To find out which share of S replaced by Se gives SrS (rock salt) a band gap of 2.29 eV, within 0.01 eV, we carry out a series of PBEsol calculations in Quantum ESPRESSO. Calculations are available only at the following settings: 0, 25, 50, 75 and 100 %.

A first calculation at 75 % yields 2.09 eV. The value is too low, and the direction to move is not yet known, so a second run follows at 100 %. It yields 2.04 eV. The result moved the wrong way, so the next run lies on the other side, at 25 %, and gives 2.22 eV. The last step went the right way but not far enough, so we go on to 0 %, which gives 2.29 eV. Since this agrees with 2.29 eV within the tolerance, the search is complete after four runs.